This search covered 10 films with (010) faces and sought an ionisation energy of 5.5 eV, within 0.1 eV. Each candidate was calculated individually with PBEsol using the unnamed code.

Values of the mean nearest-neighbour distance from earlier calculations were available for all candidates and are given below.

| candidate | crystal structure | film | mean nearest-neighbour distance (Å) |
|---|---|---|---|
| Ga5SbAs4(010) | Cm | 4.1 Å | 2.42 |
| Al2GaAsP2(010) | Imm2 | 5.9 Å | 2.37 |
| SbPO4(010) | P2_1/m | 14.6 Å | 1.65 |
| ZnHg3Te2Se2(010) | Cm | 8.7 Å | 2.56 |
| AlGaIn4As6(010) | Cm | 6.3 Å | 2.54 |
| NbVO5(010) | Cm | 7.4 Å | 1.73 |
| ScIn2Cu3O6(010) | C2/m | 14.8 Å | 1.89 |
| ZnCd2Hg2S5(010) | Cm | 6.1 Å | 2.40 |
| SrN6(010) | Fddd | 5.7 Å | 1.37 |
| CaZrS3(010) | Pnma | 7.4 Å | 2.52 |

Earlier results for films with (010) faces showed that those with a larger mean nearest-neighbour distance mostly had a lower ionisation energy. This trend guided the choice of candidates.

1. The first candidate was NbVO5(010), with a calculated ionisation energy of 7.0 eV.
2. This result was too high, so a crystal with a larger mean nearest-neighbour distance was taken next: AlGaIn4As6(010), with 2.54 Å, gave 4.9 eV.
3. A linear estimate from the last two results indicated a mean nearest-neighbour distance of about 2.31 Å. The nearest remaining candidate, Al2GaAsP2(010) (2.37 Å), yielded 5.4 eV.

This crystal was accordingly the one sought, and no further candidates were examined after three runs.